# Finding the strain along [11-20] under uniaxial stress that gives MoSeS (P-6m2) the wanted band gap

We want to find the strain along [11-20] under uniaxial stress at which MoSeS (P-6m2) has a band gap of 0.995 eV, give or take 0.010 eV. To find it, we run HSE06@PBE in GPAW. The structures weren't relaxed again. They had been relaxed with rev-vdW-DF2 before. The set of possible runs is limited to 0, +1, +2 and +3 %.

We start at +2 % and get 1.084 eV. We're above the target, and from one run we can't see which way to go. The next run, at +3 %, gives 0.999 eV. This result is within the tolerance, which ends the search.